Crystals of space group P6_3/mmc: which one has the wanted density

Which of 14 crystals of space group P6_3/mmc has a density of 2.308 g/cm³, within 0.400 g/cm³? Candidates are calculated one at a time with LDA using VASP 6.6.1. The mean atomic masses of all candidates are known in advance. They are shown below.

| candidate | mean atomic mass (u) |
|---|---|
| Al3Pt | 69.01 |
| TaSi | 104.52 |
| Ti2CS | 34.95 |
| ZrBi | 150.10 |
| Nb2SnC | 79.13 |
| GaAgO2 | 52.40 |
| Ag | 107.87 |
| LaMg2Cu9 | 63.29 |
| WN | 98.92 |
| ZrAs | 83.07 |
| K3Sb | 59.76 |
| CoGe | 65.78 |
| Mn3Ir | 89.26 |
| SiO2 | 20.03 |

Earlier results for crystals of space group P6_3/mmc show a trend. Those with a higher mean atomic mass mostly have a higher density. This trend guides the choice of candidates. The search starts with WN. The result is 16.610 g/cm³. The result is above the target. The next candidate should have a lower mean atomic mass. That is Ti2CS, at 34.95 u, which gives 4.898 g/cm³. A straight line through the last two results puts the target at a mean atomic mass of about 20.80 u. Of the crystals left, SiO2 comes nearest, with 20.03 u. It gives 1.970 g/cm³. This matches the target of 2.308 g/cm³ within the tolerance. The search ends with this crystal.